# Search for the pressure that sets the density of BaSrCoNiO5 (Pmmm)

This section searches for the pressure that gives BaSrCoNiO5 (Pmmm) a density of 6.059 g/cm³, with a tolerance of 0.020 g/cm³. All runs use PBE, as implemented in Quantum ESPRESSO. Calculations are available only at 0, 2, 4, 6 and 8 GPa.

We start at 0 GPa, which gives 5.968 g/cm³.

It is known that pressure raises the density. With the value so far too low, the search moves to 4 GPa, which yields 6.162 g/cm³.

The last two runs, joined by a straight line, point to about 1.9 GPa. At 2 GPa, the nearest available setting, the result is 6.067 g/cm³.

The result lies within the tolerance, so the search stops here.